### A wanted mean nearest-neighbour distance for Ag2O (Pn-3m) by adjusting the pressure

Sought: the pressure that brings the mean nearest-neighbour distance of Ag2O (Pn-3m) to 2.02 Å, within 0.01 Å. Each run uses PBEsol in VASP. Runs are restricted to 0, 3, 6 and 12 GPa, and the search is confined to these settings.

First, 0 GPa: the run gives 2.04 Å.

It is known that pressure usually brings the atoms closer together. Because the current value is too high, the next run used 6 GPa and obtained 2.00 Å.

A linear estimate puts the target at roughly 3.0 GPa, so the next run is at 3 GPa, the closest setting. It gives 2.02 Å.

Since the result is within the tolerance, the search ends.